How the pressure sets the mean nearest-neighbour distance of AlWMo (Imm2)

This section asks which pressure gives AlWMo (Imm2) a mean nearest-neighbour distance of 2.624 Å, within 0.002 Å. Each run is a PET-OMat-S calculation in UPET. The calculations are limited to a fixed set of settings, namely 0, 4, 8 and 16 GPa.

Our first run is at 0 GPa and gives 2.673 Å. It is well established that pressure usually brings the atoms closer together. With the current value too high, the sensible next choice is 8 GPa, and it yields 2.647 Å. A linear estimate through the two most recent results points to about 15.1 GPa. At 16 GPa, the nearest setting available, we get 2.623 Å. That is within the tolerance, so the search stops here.